At which biaxial strain in the (0001) plane does V3Pb (P6_3/mmc) have an in-plane stress of 1.0 GPa, within 0.2 GPa? This is determined with r2SCAN calculations in VASP. Permitted settings for the runs are -1, -0.5, +0.5 and +1 %. Intermediate values are not available.

At −0.5 %, the result is −1.2 GPa. The current value is too low, and more stretching needs more tensile stress. The search therefore moves to +1 %. The result there is 2.2 GPa. The last two runs, joined by a straight line, meet the target at roughly +0.47 %. The next run is at +0.5 %: 1.1 GPa. With this result inside the tolerance, the search ends. It took three runs.